This search targets a strain normal to the plane of −2.1 %, within 0.2 %, for PbSe (rock salt), varying the biaxial strain in the (111) plane. All runs use PBE in GPAW. Runs can be performed at -2, -1, +1 and +2 %, and at no other setting.

A first calculation at −1 % gives 1.0 %. It is known that a crystal that is stretched in a plane usually gets thinner across it. As the value was too high, the search moved to +2 %, and the result was −2.0 %. This is within the tolerance, and the search was stopped after two runs.